Which of 11 crystals that contain sulfur has a band gap of 2.1 eV, within 0.1 eV, is determined by calculating the band gap for one candidate at a time with OFR2 in VASP 6.6.1.

For each candidate, the formation energy has been obtained in earlier calculations. The values are as follows.

```
candidate           formation energy (eV/atom)
Ba5Se4S (Immm)                         −2.2343
HgS (rock salt)                        −0.0949
AlGaAg2S4 (I-4)                        −0.7128
Ba3CaRu2S9 (P-3m1)                     −1.1928
Na2AlGaS4 (I-4)                        −1.1789
Sr2CaS3 (P-3m1)                        −2.3077
Bi4TeSO4 (Cmmm)                        −0.9833
Mg5Se4S (Immm)                         −1.3714
Zn6SeS5 (P3m1)                         −0.8735
Cd6SeS5 (P3m1)                         −0.7193
AlGaAu2S4 (I-4)                        −0.5341
```

Earlier results for crystals that contain sulfur show that those with a higher formation energy mostly have a smaller band gap. For crystals that contain sulfur, this is used to guide the choice. A value of 0.9 eV is calculated for the first candidate, Cd6SeS5. A lower formation energy is sought because the last value is too low. The candidate Mg5Se4S (−1.3714 eV/atom) is taken and gives 2.1 eV. This crystal is therefore the one sought, and the search ends after two runs.